For In4Te2SeS (P3m1), the biaxial strain in the (0001) plane that gives a volume per atom of 31.75 Å³ within 0.06 Å³ is determined with PBE+D3(BJ), using VASP. No settings other than -1.5, -0.75, 0, +0.75 and +1.5 % can be used for runs.

A first run is made at 0 % and gives 31.44 Å³. Because stretching a crystal usually gives it more volume, and the value so far is too low, the search was moved to +1.5 %. A value of 31.98 Å³ was found. By linear estimate, the target should be reached at about +0.86 %. The next run is therefore made at +0.75 %, which gives 31.72 Å³. This lies within the tolerance of the target, and the search is stopped here.